We want to find, among 10 crystals that contain phosphorus, a crystal with a formation energy of −1.0755 eV/atom, allowing 0.0400 eV/atom either way. The formation energy is calculated for one candidate after another with LDA in SIESTA 5.4.2. We already have the mean atomic mass for all the candidates, as listed here.

```
candidate     structure  mean atomic mass (u)
Ga3In2P5            R3m                 59.37
Li3PS4            I-42m                 22.50
AlInP2             R-3m                 50.94
AlIn3SbAsP2        Ima2                 78.76
Al6As5P            P3m1                 47.29
In2W2GeP           Amm2                116.82
Al2In4As3P3          Cm                 69.24
Ga2PN              Ima2                 46.11
Al4PN3             P3m1                 22.62
ZnSnAsP      I2_12_12_1                 72.50
```

When we look at earlier results for crystals that contain phosphorus, a higher mean atomic mass tends to go with a higher formation energy. That gives us a sensible way to choose. The first candidate is In2W2GeP, and its formation energy comes out as 0.0624 eV/atom. Too high. The next candidate should have a lower mean atomic mass, so we take Ga2PN, at 46.11 u, and get −0.4084 eV/atom. To bring the value down toward the target, we try Li3PS4, with a lower mean atomic mass of 22.50 u. The result is −1.0515 eV/atom. This lies within the tolerance, so the search ends with this crystal.